The search is for a crystal among 10 crystals of three elements whose maximum zone-centre phonon frequency without LO shift is 793 cm⁻¹, within 30 cm⁻¹. Candidates are calculated one at a time with MACE-MPA-0 in MACE.

The volume per atom of every candidate is known from previous calculations and is collected in the following table.

| candidate | structure | volume per atom (Å³) |
|---|---|---|
| AlBO3 | R-3c | 8.2 |
| Ru5Si3Ge2 | P2/m | 13.1 |
| LaZnPt2 | P6_3/mmc | 19.4 |
| TiBiO3 | R-3c | 12.5 |
| In2SbP | R-3m | 25.0 |
| TiSi4C5 | R3m | 11.1 |
| In6Sb5As | Cm | 35.0 |
| ScVB4 | Pmmm | 8.8 |
| LaGeSn | I-4m2 | 27.6 |
| Zn4Bi2S | P4/mmm | 25.5 |

The choice of candidates rests on earlier results for crystals of three elements: in these, a larger volume per atom usually comes with a lower maximum zone-centre phonon frequency without LO shift.

The calculation for the first candidate, TiBiO3, yields 522 cm⁻¹. The result is too low. The next candidate therefore has a smaller volume per atom: AlBO3, at 8.2 Å³, which gives 1204 cm⁻¹. A straight line through the last two results puts the target at a volume per atom of about 10.8 Å³. Among the crystals left, TiSi4C5 comes nearest, with 11.1 Å³, and it gives 811 cm⁻¹. The value of 811 cm⁻¹ for TiSi4C5 meets the target, and the search ends after three runs.